**Screening crystals that contain manganese for a target degree of spin polarisation near the Fermi level**

We sought, among 8 crystals that contain manganese, a crystal with a degree of spin polarisation near the Fermi level of 98.03 % to within 3.00 %. Candidates were calculated one after another with PBEsol using Elk.

The following table gives the known mean atomic mass of each candidate.

```json
[
  {"candidate": "MnGa", "structure": "P4/mmm", "mean atomic mass (u)": 62.33},
  {"candidate": "MnNi3", "structure": "Cu3Au type", "mean atomic mass (u)": 57.75},
  {"candidate": "Mn4Te3Se", "structure": "P-6m2", "mean atomic mass (u)": 85.19},
  {"candidate": "MnRh", "structure": "CsCl type", "mean atomic mass (u)": 78.92},
  {"candidate": "MnZn", "structure": "CsCl type", "mean atomic mass (u)": 60.16},
  {"candidate": "MnCo2Si", "structure": "Heusler", "mean atomic mass (u)": 50.22},
  {"candidate": "MnGaPt2", "structure": "Heusler", "mean atomic mass (u)": 128.71},
  {"candidate": "MnAu2", "structure": "I4/mmm", "mean atomic mass (u)": 149.63}
]
```

Among crystals that contain manganese, a higher mean atomic mass has mostly been found together with a lower degree of spin polarisation near the Fermi level in earlier results, and the selection of candidates was guided accordingly.

We began with MnZn, for which the degree of spin polarisation near the Fermi level is 53.15 %.

With the value below the target, the search moved to MnCo2Si, a crystal with a lower mean atomic mass (50.22 u), which gives 98.02 %.

The result lies within the tolerance, and this crystal is therefore the one sought.